The lattice parameter a of crystals of the Cu3Au type and a search for a target value

The task is to find, among 10 crystals of the Cu3Au type, a crystal with a lattice parameter a of 3.89 Å. The tolerance is 0.02 Å. The calculations use WC in GPAW, one candidate at a time.

For every candidate, the mean atomic mass is known beforehand. The following table gives it.

| candidate | mean atomic mass (u) |
|---|---|
| ZnAu3 | 164.1 |
| Ni3Au | 93.3 |
| Ta3Sn | 165.4 |
| NbZn3 | 72.3 |
| GaFe3 | 59.3 |
| Fe3Ge | 60.0 |
| MnAg3 | 94.6 |
| VZn3 | 61.8 |
| MnCu3 | 61.4 |
| MnAu3 | 161.5 |

Within crystals of the Cu3Au type, crystals with a higher mean atomic mass mostly show a larger lattice parameter a. This comes from earlier results. It guides which candidate we try.

The search begins with ZnAu3, which gives 4.05 Å.

This result is too high. A crystal with a lower mean atomic mass is tried next. That is MnAu3, with a mean atomic mass of 161.5 u. It gives 4.07 Å.

The value for MnAu3 went away from the target. This contradicts the rule of thumb. The mean atomic mass is only part of the picture. The search goes on from here. Since the result is too high, the next candidate has a lower mean atomic mass. It is MnAg3, whose mean atomic mass is 94.6 u. The calculation gives 4.04 Å.

The value lies above the target. So the next candidate should have a lower mean atomic mass. We take VZn3, whose mean atomic mass is 61.8 u. The result is 3.77 Å.

A straight line through the last two results puts the target at a mean atomic mass of about 76.4 u. Among the remaining candidates, NbZn3 comes nearest, at 72.3 u. It gives 3.88 Å.

NbZn3 meets the target. Its value is 3.88 Å.